Task: find the biaxial strain in the (010) plane at which the mean nearest-neighbour distance of Co4NiPtRu2 (P2/m) reaches 2.580 Å, within 0.004 Å. We answer this with MACE-MPA-0 calculations in MACE. You can run the calculation at -3, -1.5, 0, +1.5 and +3 %, but at no other setting.

The first run is at 0 %. It gives 2.543 Å. The value so far is too low. Since stretching a crystal usually moves its atoms apart, we move to +1.5 %. It gives 2.565 Å. A straight line through the last two runs reaches the target at about +2.5 %. The nearest available setting is +3 %. It gives 2.577 Å. This lies within the tolerance. The search took three runs.